This search looks for the strain along [100] under uniaxial stress that gives SrSnS3 (Pnma) a density of 4.24 g/cm³, allowing 0.01 g/cm³. All runs are done in MACE with MACE-MPA-0. Runs are possible only at the following settings: 0, +1.5, +3 and +4.5 %.

A first calculation at 0 % gives 4.29 g/cm³. +3 % is chosen next because the value so far is too high and stretching a crystal usually lowers its density. It gives 4.24 g/cm³. This meets the target of 4.24 g/cm³ within the tolerance, and the search is complete after two runs.